# Which pressure brings the lattice parameter b of Pb3SeS2 (Immm) to its target value

Our aim was to locate the pressure at which Pb3SeS2 (Immm) has a lattice parameter b of 5.842 Å, allowing a deviation of 0.010 Å, and we did this through a series of MACE-MPA-0 calculations in MACE. The set of settings we were able to run comprises 0, 2, 4, 6 and 8 GPa and nothing else.

A first run at 4 GPa yielded 5.952 Å. Since pressure usually shortens the lattice parameters, and the value found so far was too high, the search shifted to 6 GPa, where the result was 5.896 Å. The last two runs, joined by a straight line, point to about 7.9 GPa. At 8 GPa, the nearest setting we could use, the calculation gave 5.847 Å. That is close enough to the target of 5.842 Å, and no further runs were needed.